# A target change in volume per atom among gold-doped crystals that contain silicon

Among 8 gold-doped crystals that contain silicon, we look for a change in volume per atom of 0.9 % within 0.1 %, computing each candidate with PBEsol in Quantum ESPRESSO 7.5. For each candidate, the distance to the site's neighbours is known from earlier calculations. The table lists these values.

```
candidate   crystal structure                                                             defect  mean distance to neighbours (Å)
La2FeCoSi2              P-4m2                                         Au-doped, cell of 24 atoms                             2.49
NiRuSi2                  P2_1  Au-doped, −2% biaxial strain in the (001) plane, cell of 32 atoms                             2.67
Pt2Si                  I4/mmm                                         Au-doped, cell of 24 atoms                             2.72
Ti5Pd3Si8                  Pm                                         Au-doped, cell of 32 atoms                             2.65
PdPtSi                  I-4m2  Au-doped, +3% biaxial strain in the (001) plane, cell of 24 atoms                             2.73
Cu2HgSiTe4              I-42m                                         Au-doped, cell of 40 atoms                             2.71
Co3IrSi3Ge                 R3                                         Au-doped, cell of 32 atoms                             2.65
CoSi2                fluorite                                         Au-doped, cell of 24 atoms                             2.50
```

Among gold-doped crystals that contain silicon, a larger distance to the site's neighbours has mostly gone together with a smaller change in volume per atom in earlier results, and the search makes use of this. The search opens with Au-doped CoSi2. Its change in volume per atom is 4.1 %. To lower the result, we pick Au-doped Cu2HgSiTe4, whose distance to the site's neighbours is larger at 2.71 Å. The calculation gives -1.0 %. This is too low, so we take a crystal with a smaller distance to the site's neighbours next: Au-doped Ti5Pd3Si8, whose distance to the site's neighbours is 2.65 Å. It gives 0.9 %. The result lies within the tolerance. We take this crystal as the answer and end the search.